For PtS (P4_2/mmc), the biaxial strain in the (001) plane is varied until the volume per atom is within 0.03 Å³ of 18.89 Å³. All runs use PBE in CP2K. The permitted settings are -0.75, 0, +0.75 and +1.5 %. No other values can be requested.

Starting value: 19.06 Å³ at 0 %. The current value is too high. Since stretching a crystal usually gives it more volume, the next setting is -0.75 %, which gives 18.88 Å³. This is within the tolerance, and the search ends. Interpolating between the calculated points gives about -0.708 % for exactly 18.89 Å³.